For BaMg2P2 (P-3m1), the volume per atom depends on the biaxial strain in the (10-10) plane. This search finds the biaxial strain in the (10-10) plane that gives a volume per atom of 25.84 Å³, within 0.06 Å³. The calculations are done with AM05 in SIESTA 5.4.2. Runs are possible only at the following settings: -1.2, 0, +1.2 and +2.4 %.

The search starts at +1.2 %. The result is 25.39 Å³. The current value is too low. It is known that stretching a crystal usually gives it more volume. The search therefore moves to +2.4 %, which gives 25.82 Å³. The target of 25.84 Å³ is reached within the tolerance. The search stops after two runs.